Worked example: choosing among crystals that contain silver by density

In this exercise we search among 15 crystals that contain silver for one whose density is 7.25 g/cm³ within 0.40 g/cm³. Each candidate is calculated in turn with PBEsol in GPAW. The table below gives the mean atomic mass of each candidate, which is known in advance.

```
candidate       structure  mean atomic mass (u)
Ag2HgGeS4             I-4                  77.2
CdAg2Sn           Heusler                 111.7
CsAgP2S6             Imm2                  49.5
CoCuAgIr             P3m1                 105.6
AgBiSe2            P4/mmm                 118.7
ZnAgPS4               I-4                  47.5
AgAu2              I4/mcm                 167.3
HfAg3          Cu3Au type                 125.5
InAg2Sn            P4/mmm                 112.3
MgAg2SnSe4            I-4                  84.3
AlGa2Ag3S6           P31m                  56.9
CoAg            NiAs type                  83.4
Cu3Ag          Cu3Au type                  74.6
Ga2CuAgTe2Se2          C2                  90.5
ZrCuAgHgS4            I-4                  73.9
```

To guide the choice, we use what earlier results for crystals that contain silver show, namely that a higher mean atomic mass usually comes with a higher density.

Beginning with Ag2HgGeS4, we find 5.67 g/cm³.

This is too low, so we turn to a crystal with a higher mean atomic mass: Ga2CuAgTe2Se2, whose mean atomic mass is 90.5 u. It gives 5.87 g/cm³.

That falls short, so we pick a candidate with a higher mean atomic mass, namely CoCuAgIr (105.6 u), which yields 13.10 g/cm³.

We now check whether any candidate remains worth computing. The results collected so far, interpreted through the rule that guided the search, indicate that the wanted crystal has a mean atomic mass between 90.5 u and 105.6 u. Among the untried candidates there is none with a mean atomic mass in that range, so the search for 7.25 g/cm³ ends here after three runs. The closest value we reached was 5.87 g/cm³, belonging to Ga2CuAgTe2Se2.